# Which pressure gives BaCaCl2F2 (R-3m) the volume per atom we want?

Calculations with PBE, run in VASP 6.6.1, are used here to find the pressure that brings the volume per atom of BaCaCl2F2 (R-3m) to 22.14 Å³ within 0.10 Å³. Not every setting is open to calculation. Runs can be carried out at 0, 1, 2 and 4 GPa only.

To begin with, a calculation at 0 GPa yields 24.90 Å³. The result so far is too high, and physics points the way: pressure lowers the volume per atom. Moving accordingly to 1 GPa gives 23.93 Å³. The last two points, joined by a straight line, suggest about 2.8 GPa. Taking the nearest setting, 2 GPa, the result is 23.25 Å³. A straight line through the last two runs reaches the target at about 3.6 GPa. The nearest available setting is 4 GPa, which gives 22.20 Å³. That meets the target within the tolerance, so no further runs are needed.